### Finding the biaxial strain in the (001) plane that gives AlInAs2 (P-4m2) a set phonon-limited hole mobility at 300 K normal to the strained plane

The aim is to find the biaxial strain in the (001) plane that gives AlInAs2 (P-4m2) a phonon-limited hole mobility at 300 K normal to the strained plane of 190.2 cm²/(V s), to within 7.0 cm²/(V s). We run calculations with PBEsol in Quantum ESPRESSO to find it. The mobility also draws on other calculations: HSE06 bands from VASP, and GGA electron–phonon couplings from Quantum ESPRESSO. Only the following settings are possible for the runs: -1, 0, +1 and +2 %.

We start at 0 %. The result is 240.1 cm²/(V s). This is too high. One run does not show which way to go. So we make a second run at -1 %. It gives 277.9 cm²/(V s). A linear estimate from the last two runs gives about +1.3 %. The closest setting we have is +1 %. The run there gives 192.7 cm²/(V s). This is within the tolerance of the target, so the search ends.